Finding a crystal with a chosen Young's modulus among crystals of space group P4/mmm

Here we ask which of 10 crystals of space group P4/mmm comes within 9 GPa of a Young's modulus of 274 GPa. Calculations with LDA in VASP are run for one candidate after another. Earlier calculations provide the mean nearest-neighbour distance of every candidate, as listed here.

```
candidate   mean nearest-neighbour distance (Å)
Ge2SeS                                   2.7079
SrNbSeO2                                 2.2963
NiIrSi4                                  2.3587
NbAlPb2O6                                2.0649
Pb2SeS                                   2.9775
Sn2SeS                                   2.9028
Ba2TaAlO6                                2.1194
ScGaN2                                   2.1631
TaAlPb2O6                                2.0654
Ba3ZrHf2O9                               2.2308
```

We can use what earlier results tell us about crystals of space group P4/mmm. In these, the ones with a larger mean nearest-neighbour distance mostly have a lower Young's modulus, and this steers the search.

Starting with ScGaN2, we find a Young's modulus of 369 GPa. The value lies above the target, so we turn to NiIrSi4, whose mean nearest-neighbour distance of 2.3587 Å is larger. It comes out at 149 GPa. A linear estimate from the last two results suggests a mean nearest-neighbour distance of roughly 2.2476 Å. Ba3ZrHf2O9, with 2.2308 Å, is the nearest candidate left, and its result is 276 GPa. So this crystal is the one we were searching for, and we can stop here.